Our goal is a crystal with a mean nearest-neighbour distance of 1.85 Å, allowing 0.03 Å either way. There are 9 crystals of space group Cm to choose from, and each calculation, done with MACE-MPA-0+D3(BJ) in MACE, covers one of them.

For every candidate the mean atomic mass is already known. Here it is:

| candidate | mean atomic mass (u) |
|---|---|
| AlGaBN3 | 24.92 |
| Ga3AlN4 | 36.52 |
| GeSnSb4Te8 | 121.37 |
| ScZn2Al3O8 | 27.48 |
| Mg5Te3Se2 | 66.23 |
| ZrHf3Se2S6 | 81.42 |
| Zn5CdTeSeS4 | 64.51 |
| Ti2SnPb3O9 | 65.34 |
| Cd5Te3Se2 | 110.28 |

This trend holds for crystals of space group Cm in earlier results: a higher mean atomic mass mostly comes with a larger mean nearest-neighbour distance. It helps us decide which candidate to try.

As a first try we take Zn5CdTeSeS4. The calculated mean nearest-neighbour distance is 2.38 Å.

That's above the target. Next is ScZn2Al3O8, whose mean atomic mass is lower at 27.48 u, and it gives 1.90 Å.

Too high a result points to a lower mean atomic mass, and AlGaBN3, at 24.92 u, is calculated next, yielding 1.71 Å.

The search ends without finding a suitable crystal. By our rule and the values computed so far, the mean atomic mass should lie between 24.92 u and 27.48 u, yet none of the remaining candidates falls there. The closest result was for ScZn2Al3O8, which gave 1.90 Å.